Which of 9 crystals of space group P2/m has a minimum optical phonon frequency of 129 cm⁻¹, within 4 cm⁻¹? Candidates were calculated one at a time using PBE in GPAW. The volume per atom of each candidate was already known from earlier calculations and is listed below.

| candidate | volume per atom (Å³) |
|---|---|
| SrCuF3 | 21.525 |
| Cs5RbI6 | 49.958 |
| Cs5RbCl6 | 36.141 |
| Cs5RbBr6 | 41.485 |
| CaCuF3 | 18.121 |
| MgCuF3 | 13.377 |
| Si2GeSnO8 | 9.554 |
| K6BrCl5 | 32.907 |
| Na5AgF6 | 13.499 |

Earlier results for crystals of space group P2/m showed that those with a larger volume per atom mostly had a lower minimum optical phonon frequency. This trend was used to choose the next candidate.

The search started with K6BrCl5, which gave 53 cm⁻¹. The value was below the target. MgCuF3 followed, with a smaller volume per atom of 13.377 Å³, and yielded 76 cm⁻¹. With the result too low, the search moved to a smaller volume per atom: Si2GeSnO8 (9.554 Å³), which gave 149 cm⁻¹. Result: no crystal found. The rule used for the search, together with the results obtained, indicated a volume per atom between 9.554 Å³ and 13.377 Å³. None of the candidates not yet tried lay within those limits. The closest was Si2GeSnO8, at 149 cm⁻¹. In total, three runs were made.